A survey of crystals of four elements in pursuit of a target formation energy

Calculations with r2SCAN in VASP are used to identify which of 13 crystals of four elements reaches a formation energy of -2.794 eV/atom, within 0.100 eV/atom. The candidates are treated one at a time. Each candidate's mean nearest-neighbour distance is known from earlier work of this kind and is shown in the following table.

```
candidate	structure	mean nearest-neighbour distance (Å)
HfTiMo2S8	C2/m	2.4347
HfSi4Ge4C	R3m	2.2609
Ti3CoPd2Ge3	Amm2	2.4757
AlGaInSb3	P6_3mc	2.6973
Ca2ZnMoO6	I4/m	2.0249
TaNb2VN4	Pmm2	2.1720
Y2ScGaO6	R3	2.0786
SrCaCo8Sn4	I422	2.5766
NaHSeO4	P2_1/c	1.5549
Mg7Te5SeS	Cm	2.6530
Sr2HfTiO6	Pmm2	2.1035
TaNbV2O8	C222	1.9799
ZrTi2Ge3O9	P4/mmm	2.0846
```

Earlier results for crystals of four elements show that those with a larger mean nearest-neighbour distance mostly also have a higher formation energy, and this guides the choice among the candidates.

The search starts with ZrTi2Ge3O9, which gives -2.141 eV/atom.

The last result lies above the target, which points to a crystal with a smaller mean nearest-neighbour distance. TaNbV2O8, at 1.9799 Å, produces -2.860 eV/atom.

The result identifies this crystal as the one sought, which concludes the search.